**Solving for biaxial strain in the (110) plane at a prescribed mean nearest-neighbour distance of TiH2 (fluorite)**

For TiH2 (fluorite), which biaxial strain in the (110) plane gives a mean nearest-neighbour distance of 1.893 Å within 0.001 Å? Calculations with PBE in the unnamed code decide. Only the settings -2.25, -1.5, -0.75 and 0 % are available for calculation.

The first run is at 0 % and gives 1.915 Å.

It is known that stretching a crystal usually moves its atoms apart. With the value too high, the search moves to −0.75 %, which gives 1.909 Å.

The linear estimate is about −2.75 %, and the nearest setting available is −2.25 %. It gives 1.892 Å.

This is close enough to the target, and the search ends here after three runs.

Summary of runs in the sequence carried out:

| strain (%) | mean nearest-neighbour distance (Å) |
|---|---|
| 0 | 1.915 |
| −0.75 | 1.909 |
| −2.25 | 1.892 |